Crystals that contain aluminium selected by band gap

Among 11 crystals that contain aluminium, one with a band gap of 1.22 eV within 0.10 eV is sought. Candidates are calculated one after another using revPBE in GPAW. A relaxation with PBE preceded these calculations and supplied the crystal structures.

The following table gives the known mean atomic mass of every candidate.

\begin{tabular}{lrr}
\hline
candidate & structure & mean atomic mass (u) \\
\hline
ScAlGaInO6 & R3 & 35.25 \\
MnAlInCo & Imma & 63.92 \\
AlGaCu2O4 & Pnnm & 35.97 \\
Cs2AlCuCl6 & P4/mmm & 56.90 \\
Al2CdSe4 & spinel & 68.89 \\
YAl2GaN4 & P3m1 & 33.58 \\
AlGaSe3 & C2/m & 66.72 \\
TaAlPb2O6 & P4/mmm & 71.83 \\
AlGaBN3 & P3m1 & 24.92 \\
AlIn2Sb2As & Cm & 95.84 \\
Al10WMo & P312 & 45.80 \\
\hline
\end{tabular}

Earlier results for crystals that contain aluminium show that those with a higher mean atomic mass mostly have a smaller band gap. This trend guides the choice of candidates.

For the first candidate, MnAlInCo, the calculation gives 0.00 eV.

This is too low, so a crystal with a lower mean atomic mass is taken next: Al10WMo, whose mean atomic mass is 45.80 u. It gives 0.00 eV.

A result below the target calls for a crystal with a lower mean atomic mass. The next candidate, AlGaBN3 (24.92 u), gives 3.01 eV.

A straight line through the last two results places the target at a mean atomic mass of about 37.34 u. Of the remaining candidates, AlGaCu2O4 comes closest (35.97 u) and gives 1.28 eV.

With its result inside the tolerance, this crystal is the one sought, and no further candidates are examined.